For BaSrHf2O6 (P4/mmm), find the pressure that gives a volume per atom of 13.909 Å³, within 0.040 Å³. Method PBE, program VASP 6.6.1. The settings are limited to 0, 2.5, 5, 7.5 and 10 GPa.

Beginning at 0 GPa: 14.498 Å³. Value too high. Because pressure lowers the volume per atom, the search moves to 2.5 GPa. Result: 14.281 Å³. A straight line through the last two runs reaches the target near 6.8 GPa. The nearest available setting is 7.5 GPa, which gives 13.895 Å³. This lies within tolerance. No further runs are needed.